This memo sets out a search for the strain along [100] under uniaxial stress giving W3MoS8 (Imm2) a density of 7.274 g/cm³ within 0.010 g/cm³, using PBE+D3(BJ) calculations in VASP 6.6.1. For this study, calculations are possible at -4.5, -3, -1.5 and 0 % and at no other setting.

Starting at 0 %, the value obtained is 7.198 g/cm³. With the current result too low, the search moves to -1.5 %, because stretching a crystal usually lowers its density. The new value is 7.271 g/cm³. That lies within tolerance, and no further runs are needed.